This memo tracks a search: for GaP (wurtzite), what thickness of a film with (11-20) faces brings the ionisation energy to 5.48 eV within 0.02 eV? Each run uses PBEsol in Quantum ESPRESSO. We can run the calculations at 3.8, 5.7, 7.7 and 9.6 Å and at no other settings.

Starting point: 7.7 Å, which gives 5.55 eV. Too high so far. One run is not enough to know which way to go, so a second one at 5.7 Å follows, giving 5.69 eV. That was the wrong direction, so the following run is at 9.6 Å instead. It gives 5.47 eV. That result is within the tolerance, which wraps up the search after three runs.

Here is the full list of runs described above, in order:

| thickness (Å) | ionisation energy (eV) |
|---|---|
| 7.7 | 5.55 |
| 5.7 | 5.69 |
| 9.6 | 5.47 |